Which biaxial strain in the (001) plane brings the minimum direct gap of AlBN2 (Pca2_1) to 4.95 eV? We accept results within 0.04 eV. Each run is done with GPAW at the LDA level. The geometries come from an earlier relaxation with r2SCAN. Runs can be done at -3, -1.5, 0, +1.5 and +3 % and nowhere else. Any answer has to come from one of these settings.

At 0 %, the first calculation gives 4.52 eV. We are below the target. With one point the direction is unclear, so the next run is at +3 %. It yields 3.99 eV.

A straight line through the last two runs reaches the target at about −2.4 %. The nearest available setting is −3 %, which gives 4.94 eV. The result falls within the tolerance. The search is done, with three runs in total.